Task: find the pressure at which the elastic constant C12 of KTaO3 (cubic perovskite) reaches 81 GPa, within 1 GPa. Calculations use PBEsol in Quantum ESPRESSO. The available settings are limited to 0, 2, 4 and 6 GPa, and no runs are possible in between.

Run 1 at 0 GPa: 78 GPa. With 4 GPa, the next run gives 85 GPa. This follows from the first run, which used the outermost setting and returned a value that was too low, so only one side of the range was left to search. A straight line through the last two runs reaches the target at about 1.7 GPa. The nearest available setting, 2 GPa, gives 82 GPa. This agrees with the target within tolerance, which ends the search.